Using r2SCAN in VASP 6.6.1, I searched 10 crystals that contain aluminium for a band gap of 3.37 eV, within 0.10 eV, one calculation at a time. All structures were first relaxed with PBEsol, and the calculations start from those. The mean atomic mass is already known for all candidates, as listed here:

| candidate | mean atomic mass (u) |
|---|---|
| AlGaAg2Te2Se2 (C2) | 90.7 |
| AlGaSe3 (R-3) | 66.7 |
| AlIn3N4 (Pm-3m) | 53.4 |
| Sc2Al3BN6 (Cm) | 22.1 |
| ScTaAl2As2 (F222) | 71.6 |
| AlIn3AsN3 (P3m1) | 61.0 |
| KTi2AlO6 (Amm2) | 25.8 |
| Al3In2AsP4 (R3m) | 50.9 |
| AlCuRu (I4mm) | 63.9 |
| Sr2Al5Ga3 (P2) | 51.9 |

Earlier results for crystals that contain aluminium show that those with a higher mean atomic mass mostly have a smaller band gap, and I used this to guide my choice.

I started with AlGaAg2Te2Se2, which gives 1.14 eV. The result is below the target, so I picked AlIn3N4, whose mean atomic mass is lower at 53.4 u. It gives 1.10 eV. With AlIn3N4, the value went the wrong way despite the rule of thumb. Clearly the mean atomic mass is not the whole story, and the search continues. Falling short of the target, I turned to a crystal with a lower mean atomic mass, Sc2Al3BN6 at 22.1 u. It gives 3.34 eV. This crystal fits the target of 3.37 eV, and I stopped there after three runs.